The pressure at which the volume per atom of Ge (P6_3/mmc) attains 23.2 Å³, within 0.1 Å³, was located by means of AM05 calculations in VASP 6.6.1. Runs are available at 0, 1.5, 3 and 4.5 GPa and at no other settings.

The first run was performed at 4.5 GPa and gave 21.8 Å³. The next setting, 3 GPa, was selected on physical grounds: the value so far was too low, and pressure lowers the volume per atom. This run gave 22.2 Å³. From a linear estimate through the last two runs, the target should be reached at roughly −0.8 GPa. At 0 GPa, the closest accessible setting, the value was 23.2 Å³. With this value inside the tolerance, the search was concluded.